Adjustment of the strain along [11-20] under uniaxial stress to reach a chosen uniaxial stress for PtSe2 (CdI2 type)

At what strain along [11-20] under uniaxial stress does the uniaxial stress of PtSe2 (CdI2 type) reach -0.58 GPa, to within 0.10 GPa? This is answered with a series of rev-vdW-DF2 calculations in VASP. Runs are possible at -1, -0.5, +0.5 and +1 % and at no other setting.

We start at +1 %, which gives 1.22 GPa. Because more stretching needs more tensile stress and the current value is too high, the workflow selects +0.5 % as the next setting. It returns 0.61 GPa. A linear estimate from the last two results puts the target at roughly -0.48 %, so the next run is at -0.5 %. It gives -0.60 GPa. This meets the target of -0.58 GPa within the tolerance, which concludes the search.

The table below lists every run described above, in the order in which it was carried out.

| strain (%) | uniaxial stress (GPa) |
|---|---|
| 1 | 1.22 |
| 0.5 | 0.61 |
| -0.5 | -0.60 |